## Search for the volume per atom that gives Ti (Pm-3m) a target pressure

At which volume per atom does Ti (Pm-3m) have a pressure of -6.9 GPa? A deviation of up to 0.7 GPa is accepted. The search uses revPBE calculations run in the unnamed plane-wave code. Only the settings 16.722, 19.003, 20.523 and 21.283 Å³ are available for runs.

The first run is made at 16.722 Å³. It gives 11.6 GPa. The last result was too high. It follows from physics that a smaller volume means a higher pressure. The search accordingly proceeds to 20.523 Å³. The run gives -5.1 GPa. Drawing a straight line through the last two runs puts the target at about 20.93 Å³. The run is made at 21.283 Å³, as close as possible. It gives -6.9 GPa. The condition is fulfilled. No further runs are needed.